The question here is at which share of Sr replaced by Ca the density of SrMg2 (P6_3/mmc) comes within 0.030 g/cm³ of 2.215 g/cm³. I answered it with PBEsol calculations in VASP. I can only run the calculation at the following settings: 0, 25, 50, 75 and 100 %.

At 75 %, the first run gives 1.966 g/cm³.

Since the result is too low and one run cannot show the direction, I ran a second calculation at 100 %. The result is 1.777 g/cm³.

The linear estimate from the last two runs is about 42 %. I used 50 %, the nearest setting available, and it gives 2.146 g/cm³.

That was the right direction, but not far enough. The next run, at 25 %, gives 2.315 g/cm³.

The search ends here without a match. 25 % and 50 % are neighbours among the available settings, and 2.215 g/cm³ lies between their results. Neither result is within the tolerance. Of the two, 50 % comes closest with 2.146 g/cm³. A linear interpolation places the target at about 40 %.